Search over biaxial strain in the (001) plane for a target density in YNiSb (half-Heusler)

Calculations with PBEsol in VASP 6.6.1 serve to locate the biaxial strain in the (001) plane at which YNiSb (half-Heusler) reaches a density of 7.126 g/cm³, within 0.020 g/cm³. Only the settings 0, +1.2, +2.4 and +3.6 % were available for the runs.

With the setting at 0 %, the first result is 7.256 g/cm³. The value so far is too high. Since stretching a crystal usually lowers its density, the next setting is +1.2 %, which gives 7.123 g/cm³. Here the target of 7.126 g/cm³ is met within the tolerance, after two runs in total. Interpolation between the runs puts the setting for exactly 7.126 g/cm³ at about +1.17 %.